The question here is which of 11 crystals that contain zirconium has a formation energy of -3.5223 eV/atom, within 0.1000 eV/atom. The formation energy is calculated one candidate at a time with PBEsol in VASP. The table below gives the mean nearest-neighbour distance of the candidates, as obtained in earlier calculations.

| candidate | mean nearest-neighbour distance (Å) |
|---|---|
| Ba2Zr3HfSn2O12 (Cm) | 2.1529 |
| ZrHfO4 (Pban) | 2.0556 |
| ZrHfGe2 (P4/mmm) | 2.6940 |
| YZrN2 (R-3m) | 2.3144 |
| Zr3P2S3 (P-62m) | 2.5558 |
| SrZrHfPbO6 (I-4) | 2.1787 |
| ZrRuN2 (P-6m2) | 2.1989 |
| ZrTiTaV (Pmm2) | 2.7688 |
| ZrTa2Mo3C6 (P2/m) | 2.1756 |
| ZrHfTiN3 (I4mm) | 2.1700 |
| BaSrZr2Te6 (P-6m2) | 3.0620 |

Earlier results for crystals that contain zirconium show that those with a larger mean nearest-neighbour distance mostly have a higher formation energy. This guides the choice of the next candidate.

A first calculation, for ZrRuN2, yields -0.3537 eV/atom.

To bring the value down, we go to a smaller mean nearest-neighbour distance. The candidate ZrHfO4, at 2.0556 Å, gives -3.5922 eV/atom.

This crystal is the one sought, and the search ends with two runs in total.